### Searching films that contain lead for a crystal with the electron affinity I need

The aim is to find, among 13 films that contain lead, a crystal whose electron affinity is 3.822 eV to within 0.080 eV. Each candidate is calculated in turn with HSE06@PBE using GPAW. Before these calculations, all structures had been relaxed with PBEsol. The candidates and their band gaps, as obtained in earlier calculations, are as follows:

```
candidate       crystal structure                   film  band gap (eV)
SnPbSeS(11-20)                R3m                  6.3 Å          0.630
SrPbF4(11-20)                R-3m                  4.1 Å          6.478
PbClF(100)                 P4/nmm                  6.1 Å          4.341
PbSO3(010)                 P2_1/m                  5.3 Å          4.392
CdPb3Te4(100)                C2/m                  7.3 Å          0.766
PbCO3(010)                      –  8 Å, O at the surface          5.123
PbTe(001)               rock salt                 12.9 Å          1.424
SnPbSe2(11-20)               R-3m                  8.5 Å          1.243
Pb3C3S2O7(010)                  –  8 Å, S at the surface          3.284
CaPbF4(010)                P2_1/m                  7.5 Å          6.111
PbSe(001)               rock salt                  6.1 Å          1.596
ZnPbS2(010)                    Cm                  3.7 Å          3.511
CdPbS2(11-20)                R-3m                  4.0 Å          2.789
```

Earlier results for films that contain lead show that those with a larger band gap mostly have a smaller electron affinity, which helps guide the choice of the next candidate.

First up is PbSe(001), with a result of 3.007 eV.

The value falls short, so the next choice is SnPbSeS(11-20), whose band gap of 0.630 eV is smaller. Its result is 3.839 eV.

This is the one we were after, which ends the search after two runs.